## Dependence of the maximum zone-centre phonon frequency without LO shift of ScAlN2 (P3m1) on strain along [11-20] under uniaxial stress

This section determines the strain along [11-20] under uniaxial stress at which the maximum zone-centre phonon frequency without LO shift of ScAlN2 (P3m1) equals 652 cm⁻¹ to within 1 cm⁻¹, using PBE calculations in VASP. The available runs are restricted to 0, +1.2, +2.4 and +3.6 %, and no intermediate settings can be computed.

A first calculation at 0 % gives 656 cm⁻¹. The search began at an extreme of the available settings. The value obtained there was too high, which leaves only settings on one side. Of these, +2.4 % is taken next and gives 648 cm⁻¹. From a linear estimate based on the last two runs, the target lies at about +1.2 %. The next run is therefore made at +1.2 %, the nearest available setting, and gives 652 cm⁻¹. Since this is within the tolerance, the search terminates here, having required three runs.